Task: find the strain along [001] under uniaxial stress at which In4Ag3Sn (Pm) has a density of 8.376 g/cm³ (tolerance 0.006 g/cm³). Method: PBEsol, in VASP. Restriction: the setting is limited to -1, 0, +1 and +2 %.

At 0 %, the first run gives 8.423 g/cm³. The value is too high. Given that stretching a crystal usually lowers its density, the appropriate next setting is +1 %. The run with +1 % gives 8.389 g/cm³. Continuing in the same direction, to +2 %: 8.357 g/cm³. The target 8.376 g/cm³ falls between the results for +1 % and +2 %, which are adjacent settings. Both miss the tolerance. Closest: +1 %, at 8.389 g/cm³. A straight line between the two results crosses the target near +1.4 %.